Finding the biaxial strain in the (11-20) plane at which MgSe (wurtzite) reaches a set density

Target: a density of 3.28 g/cm³, within 0.01 g/cm³, for MgSe (wurtzite). Setting varied: biaxial strain in the (11-20) plane. Method: PBEsol in GPAW. No setting other than 0, +1.5, +3 and +4.5 % can be run.

The first run, at +3 %, gives 3.18 g/cm³. The current value is too low, and stretching a crystal usually lowers its density. This points to 0 % as the next setting. It gives 3.28 g/cm³. The value falls within the tolerance, and no further runs are needed.